### Search among crystals of three elements for a given band gap

Which of 11 crystals of three elements has a band gap of 4.522 eV, within 0.100 eV? Candidates are calculated one at a time with mBJ in VASP. The structures were relaxed beforehand with PBEsol.

Candidates and their known mean atomic mass:

```
candidate  structure  mean atomic mass (u)
Sr3SO2         P-3m1                 54.49
Ce2HfO6        P-3m1                 61.64
SnPb4Te5        C2/m                158.55
KBiS2           R-3m                 78.05
Sc2AlN3         Immm                 26.49
Hf3Si3N8          R3                 52.27
Mg4Zn3O7         R3m                 28.95
CuAgS           Cmcm                 67.83
Si4GeC5          R3m                 24.50
CaSi6N8         Imm2                 21.38
Mg3SeS2        I-4m2                 36.00
```

Within crystals of three elements, candidates with a higher mean atomic mass have mostly shown a smaller band gap in earlier results, which directs the selection.

Run 1: Hf3Si3N8, giving 3.944 eV. Since the value is too low, the next candidate is Mg3SeS2, whose mean atomic mass is lower (36.00 u). Result: 4.408 eV. The linear estimate from the last two results is a mean atomic mass of about 32.00 u. The closest candidate left is Mg4Zn3O7, at 28.95 u, which gives 4.195 eV. The result for Mg4Zn3O7 moved away from the target, against the rule of thumb, so mean atomic mass is not all that counts. The search continues. Since the value is too low, the next candidate is CaSi6N8, whose mean atomic mass is lower (21.38 u). Result: 4.483 eV. The crystal therefore meets the target 4.522 eV, which completes the search.